### Cu4SnN4 (P-43m): adjusting share of N replaced by C to reach a chosen density of states near the Fermi level

Goal: find the share of N replaced by C at which the density of states near the Fermi level of Cu4SnN4 (P-43m) reaches 0.641 states/eV per atom, within 0.005 states/eV per atom. We run PBE calculations in VASP 6.6.1. The setup allows runs at 0, 6.25, 12.5 and 25 % and at no other settings.

Starting point 0 %. Result: 0.741 states/eV per atom. At the extreme setting tried first, the value is too high, so only one direction is open. The next run takes 6.25 % and returns 0.719 states/eV per atom. We fit a straight line to the last two runs, which hits the target near 28.4 %. The run at 25 %, closest to that, gives 0.639 states/eV per atom. The result falls within the tolerance, and the search ends.